Among 15 point defects in crystals that contain gallium, the search looks for one with a substitution energy of -0.8 eV (within 0.1 eV). Each candidate is calculated separately with PBEsol in the unnamed plane-wave code. For each candidate, the distance to the site's neighbours is already known from previous calculations. These values are listed below.

\begin{tabular}{lrrr}
\hline
candidate & crystal structure & defect & mean distance to neighbours (Å) \\
\hline
AlGaO3 & R32 & Zr-doped, cell of 40 atoms & 2.09 \\
GaCd2AgTe4 & I-42m & Al-doped, cell of 32 atoms & 2.63 \\
HfTiGa4 & I-4m2 & Si-doped, cell of 24 atoms & 2.83 \\
Sc2GaIn2N5 & Cm & S-doped, cell of 30 atoms & 2.49 \\
Ga2Ag2TeSe3 & Fmm2 & Mg-doped, cell of 32 atoms & 2.61 \\
Ga4AsP3 & Amm2 & Zn-doped, cell of 32 atoms & 2.37 \\
GaCuSe2 & P3m1 & Sn-doped, cell of 36 atoms & 2.90 \\
Ga2HgSe4 & I-4 & Sb-doped, cell of 35 atoms & 2.65 \\
ZnGa2S4 & P-42m & P-doped, cell of 28 atoms & 2.32 \\
Ga3Sn & Cm & Cd-doped, cell of 32 atoms & 2.88 \\
AlGaInP3 & P3m1 & Hg-doped, cell of 24 atoms & 2.51 \\
Ba5Ga5Sn & P-6m2 & As-doped, cell of 44 atoms & 3.34 \\
AlGa7As8 & Pm & Ge-doped, cell of 32 atoms & 2.42 \\
GaIn3BiAs3 & Amm2 & Se-doped, cell of 32 atoms & 2.76 \\
ScGaCu2O4 & P-3m1 & Cd-doped, cell of 32 atoms & 2.23 \\
\hline
\end{tabular}

Within point defects in crystals that contain gallium, previous results show an opposite trend between the two properties: as the distance to the site's neighbours increases, the substitution energy mostly decreases. The next candidate is chosen with this in mind.

The search begins with Cd-doped ScGaCu2O4, which gives 2.6 eV.

That is above the target. The next candidate therefore has a larger distance to the site's neighbours: Sn-doped GaCuSe2, at 2.90 Å, which gives 0.6 eV.

Too high, so the next choice is As-doped Ba5Ga5Sn, whose distance to the site's neighbours is larger (3.34 Å). The result is -0.7 eV.

This crystal fits the search, and no further candidates are needed.